# Search over thickness of a film with (010) faces for a chosen density of states near the Fermi level of TaNbB2 (Amm2)

For TaNbB2 (Amm2), the thickness of a film with (010) faces is varied until the density of states near the Fermi level reaches 0.51 states/eV per atom within 0.01 states/eV per atom. Each run is a PBEsol calculation in GPAW. At present, the runs are limited to 4.9, 6.5, 8.2 and 9.8 Å.

The search opens with a run at 8.2 Å, which gives 0.60 states/eV per atom.

One run cannot show the direction, and this one came out too high. The next run, at 9.8 Å, gives 0.51 states/eV per atom.

With the target of 0.51 states/eV per atom met within the tolerance, the search ends.